Which of these 17 crystals of four elements has a maximum zone-centre phonon frequency without LO shift of 427.6 cm⁻¹, within 10.0 cm⁻¹? We calculate the maximum zone-centre phonon frequency without LO shift for one candidate at a time, using rev-vdW-DF2 in CP2K.

Here is the mean nearest-neighbour distance for each candidate, as found in earlier calculations:

| candidate | structure | mean nearest-neighbour distance (Å) |
|---|---|---|
| WMoSe2S2 | P3m1 | 2.4621 |
| SiSnSe2S2 | P2/m | 2.4606 |
| ScNbN2Cl2 | P-6m2 | 2.1616 |
| Hf2TeSe2S | P3m1 | 2.6663 |
| LaYAl4Rh6 | P6/mmm | 2.6108 |
| GeBiSbTe4 | R3m | 3.0629 |
| K2CuAsCl6 | Fm-3m | 2.6789 |
| TaSnSe2S2 | Pm | 2.5366 |
| GeSnTeSe | R3m | 2.8881 |
| K2CuPCl6 | Fm-3m | 2.6526 |
| Rb2Sr2I3Cl3 | Pmmm | 3.1831 |
| TiTaSiGe | Pmmm | 2.5964 |
| Rb2Ca2BrCl5 | Cmmm | 2.8941 |
| ZrSnSe2S2 | P2/m | 2.6457 |
| Zn2AlAgTe4 | I-42m | 2.6792 |
| WSnSe2S2 | P-6m2 | 2.6563 |
| Ge2Sn2TeSe3 | Pm | 2.7321 |

For crystals of four elements, a larger mean nearest-neighbour distance mostly goes with a lower maximum zone-centre phonon frequency without LO shift, as earlier results show. That helps us decide which candidate to try.

Our first candidate, Zn2AlAgTe4, gives 294.9 cm⁻¹. We are below the target, which points to a smaller mean nearest-neighbour distance. The next candidate is WMoSe2S2, with a mean nearest-neighbour distance of 2.4621 Å, and it gives 433.2 cm⁻¹. We have found our crystal, so the search is finished.